Calculations with r2SCAN in VASP are run on one candidate at a time to find which of 10 crystals that contain aluminium has an effective hole mass of 0.390 mₑ, within 0.020 mₑ. The table sets out the minimum direct gap of every candidate, as known from earlier calculations.

\begin{tabular}{lr}
\hline
candidate & minimum direct gap (eV) \\
\hline
LiAlTe2 (R3m) & 0.759 \\
Sc2AlBiO6 (P-6m2) & 2.331 \\
Y3Sc3AlN7 (Cm) & 1.321 \\
AlGaSe2 (I4/mcm) & 0.403 \\
AlB3P4 (Cm) & 1.054 \\
Al5B2N7 (R3m) & 4.446 \\
Al4CdAs4Te (R3m) & 1.254 \\
AlP (wurtzite) & 2.929 \\
LaYAl2O6 (P-3m1) & 4.399 \\
Al4GaAs3P2 (I-4m2) & 1.875 \\
\hline
\end{tabular}

Among crystals that contain aluminium, a larger minimum direct gap has mostly gone with a larger effective hole mass in earlier results. The choice follows this.

1. First comes Sc2AlBiO6. Its effective hole mass is 0.880 mₑ.
2. That is too high. The next candidate has a smaller minimum direct gap: LiAlTe2 (0.759 eV), which gives 0.579 mₑ.
3. Above target. Next is AlGaSe2, whose minimum direct gap is smaller, at 0.403 eV. It returns 0.402 mₑ.

AlGaSe2 meets the target with 0.402 mₑ, after three runs.